# Setting the volume per atom of CdHgTeS (P3m1) by adjustment of biaxial strain in the (11-20) plane

The task is to determine the biaxial strain in the (11-20) plane at which the volume per atom of CdHgTeS (P3m1) reaches 29.142 Å³, within 0.020 Å³. This is addressed by calculations with Stillinger-Weber in LAMMPS. Calculations are available only at the following settings: 0, +0.5, +1 and +1.5 %.

The starting point is 0 %. The result there is 28.990 Å³.

The value so far is too low. Since stretching a crystal usually gives it more volume, the next run uses +1 %, which gives 29.290 Å³.

Drawing a straight line through the two most recent results gives an estimate of about +0.51 %. At +0.5 %, the nearest setting available, the value is 29.139 Å³.

This is within the tolerance of the target, and the search ends.

For reference, the complete set of runs is tabulated below in the sequence in which they were carried out.

| strain (%) | volume per atom (Å³) |
|---|---|
| 0 | 28.990 |
| 1 | 29.290 |
| 0.5 | 29.139 |